Target: a change in volume per atom of −3.92 % (tolerance 0.20 %) for Au (fcc), adjusted through the pressure. Method: PBEsol, Quantum ESPRESSO 7.5. Within this data set, the setting takes the values 4, 8, 12 and 16 GPa only.

A first run was made at 12 GPa. It gives −5.55 %.

The result lies below the target. A second run at 16 GPa, needed to establish the direction, gives −7.02 %.

The last two results, connected by a straight line, meet the target at about 7.6 GPa. At 8 GPa, the closest available setting, the result is −3.91 %.

The deviation from the target of −3.92 % is within the tolerance, and the search ends after three runs.

The runs described above are listed below in the order in which they were performed.

| pressure (GPa) | change in volume (%) |
|---|---|
| 12 | −5.55 |
| 16 | −7.02 |
| 8 | −3.91 |